Among 14 crystals of space group Fmmm, the aim is to find one with a volume per atom of 16.924 Å³, within 0.600 Å³. The volume per atom is calculated with PBEsol in GPAW 26.7.0, one candidate at a time. The candidates and their known mean atomic masses are listed below.

| candidate | mean atomic mass (u) |
|---|---|
| Rb2Pt3S4 | 98.27 |
| Pt6Si2Ge | 144.36 |
| AlGaCu | 53.42 |
| NbW2Si6 | 69.90 |
| CdSnPb | 146.11 |
| GeSn | 95.67 |
| ScCoSn | 74.20 |
| CsCdI2Br | 115.80 |
| SiC | 20.05 |
| GaTlSeS | 96.28 |
| Rb2Pd3S4 | 68.72 |
| InTlAsBr | 118.51 |
| Rb2Ni3S4 | 52.81 |
| AlInCu | 68.45 |

Among crystals of space group Fmmm, the mean atomic mass and the volume per atom mostly rise together, according to earlier results. The search uses this relation.

First, InTlAsBr is examined. Its volume per atom is 27.788 Å³. The target lies below this value. The next crystal should have a lower mean atomic mass, and AlInCu, at 68.45 u, is chosen. Its result is 16.883 Å³. It meets the target of 16.924 Å³ within the tolerance. The search ends after two runs.